The task: find the biaxial strain in the (0001) plane at which WMo2 (CdI2 type) has an in-plane stress of 4.217 GPa, within 0.500 GPa. We calculate with SCAN in VASP 6.6.1. We restrict the search to -1, -0.5, +0.5 and +1 %, since these are the only settings at which a run is possible.

We begin at −1 %, which gives −4.892 GPa. The last value is too low, and more stretching needs more tensile stress. So we step to +0.5 %, where the calculation returns 2.283 GPa. We fit a straight line to the last two runs and read off about +0.90 %. The run at +1 %, nearest to that, gives 4.451 GPa. This result meets the target within the tolerance, and the search ends.